For Cs4Ge3S3 (Fmm2) I looked for the pressure that gives a mean nearest-neighbour distance of 2.7876 Å, accepting a deviation of up to 0.0030 Å. The calculations were done with PBEsol in SIESTA. Only the following settings can be run: 0, 0.5, 1 and 1.5 GPa.

The first run, at 1.5 GPa, gives 2.7720 Å. It is known that pressure usually brings the atoms closer together. The value I have is too low, so I stepped to 0.5 GPa on the appropriate side and obtained 2.8049 Å. A linear estimate from the last two points puts the target near 1.03 GPa. I ran the closest setting, 1 GPa, and got 2.7873 Å. This is close enough to the target of 2.7876 Å, and the search ends after three runs.